## Determination of the biaxial strain in the (100) plane that yields a prescribed volume per atom in SrCu2O2 (I4_1/amd)

Calculations with r2SCAN in VASP 6.6.1 are used to find the biaxial strain in the (100) plane for which SrCu2O2 (I4_1/amd) attains a volume per atom of 14.87 Å³, to within 0.03 Å³. The settings considered here are restricted to -1.5, 0, +1.5 and +3 %.

A first calculation at −1.5 % gives 14.46 Å³.

It is known that stretching a crystal usually gives it more volume. With the current value too low, the calculation was therefore repeated at +1.5 %, which yielded 14.88 Å³.

With this value, the target of 14.87 Å³ is met within the tolerance, so the search was ended after two runs.

Interpolated between the calculated points, exactly 14.87 Å³ would be obtained at approximately +1.43 %.